# Adjusting the share of As replaced by P to reach a target lattice parameter c in BePbAs2 (R3m)

For BePbAs2 (R3m), the aim was to find the share of As replaced by P at which the lattice parameter c reaches 19.62 Å, to within 0.04 Å. The calculations were made with PET-OMAD-S in UPET. Please keep in mind that the runs are restricted to 0, 25, 50, 75 and 100 %.

A first run at 0 % gave a value of 20.06 Å. With the extreme setting of the first run giving too high a result, every remaining candidate lay on a single side of it. Of these, 50 % was tried next, and the calculation returned 19.95 Å. The last step went the right way but not far enough, so I went further, to 100 %. It gave 19.30 Å. The last two runs, joined by a straight line, suggest about 75 %. At 75 %, the nearest setting available, the result was 19.62 Å. As this is within the tolerance, no further runs were needed. The search took four runs in total.